## A target minimum direct gap in crystals of space group Pm

Here's the question. We have 14 crystals of space group Pm. Which one has a minimum direct gap of 0.93 eV, within 0.04 eV? We calculate the minimum direct gap with r2SCAN+rVV10 in VASP 6.6.1, one candidate at a time.

First, the formation energy of each candidate. These come from earlier calculations.

| candidate | formation energy (eV/atom) |
|---|---|
| Ge2Sb4Te7Se | -0.12 |
| WMoO6 | -2.19 |
| WMoSeS3 | -0.93 |
| Sn4TeSeS2 | -0.44 |
| Pb4Bi4Te5Se5 | -0.43 |
| Pb4TeSe2S | -0.61 |
| Sn4TeSe3 | -0.42 |
| WMoSe2S2 | -0.84 |
| Ge4TeSe3 | -0.15 |
| Mo4Te7Se | -0.35 |
| Pb4Te2SeS | -0.57 |
| Mg2ZnSn3O6 | -1.83 |
| Ge3PbS4 | -0.41 |
| Ge2Sn2Te3Se | -0.18 |

Here is a useful trend. Among crystals of space group Pm, when the formation energy is higher, the minimum direct gap is mostly smaller. Earlier results show this. We follow it.

We start with Ge3PbS4. Its minimum direct gap comes out at 1.48 eV. Too high. So next we want a higher formation energy. That's Ge2Sb4Te7Se, at -0.12 eV/atom. It gives 0.30 eV. Put a straight line through the last two results. It puts the target at a formation energy of about -0.27 eV/atom. Of those left, Mo4Te7Se comes closest, at -0.35 eV/atom. It gives 0.95 eV. That is within the tolerance of the target. So we have found it, after three runs.